For WMoSe4 (single layer), we look for the strain along the line at right angles to a shortest lattice vector under uniaxial stress that brings the minimum direct gap to 1.40 eV, allowing a deviation of 0.01 eV, and we do so by running PBE calculations in GPAW. We should keep in mind that runs are possible only at 0, +0.75, +1.5 and +2.25 %.

The first run, at 0 %, gives 1.46 eV.

A value that is too high at an end of the range tells us which way to go, since settings exist on one side only. The next step is +0.75 %, and this run gives 1.43 eV.

By a linear estimate from the last two runs, the target should lie at about +1.50 %. The run at +1.5 %, the nearest setting available, gives 1.40 eV.

Since this is within the tolerance of the target, the search ends at this point.